## Which value of the biaxial strain in the (0001) plane brings Cd3TeS2 (P3m1) to the wanted volume per atom

My goal was a volume per atom of 25.56 Å³ for Cd3TeS2 (P3m1), within 0.04 Å³, by adjusting the biaxial strain in the (0001) plane. I did the calculations in GPAW at the LDA level. I can't choose the setting freely. The runs can be done at -3, -2, -1 and 0 % and at no other values.

The first calculation was at 0 %. It came out at 26.47 Å³. The last result was too high, and since stretching a crystal usually gives it more volume, −1 % was the sensible next setting. That run gave 26.17 Å³. From a linear estimate based on the last two results, the target should lie near −3.0 %. I ran the closest available setting, −3 %, and got 25.58 Å³. Close enough to the target, so I stopped here.

The table below collects the runs described above, in the order in which I made them.

```
strain (%)  volume per atom (Å³)
0                          26.47
−1                         26.17
−3                         25.58
```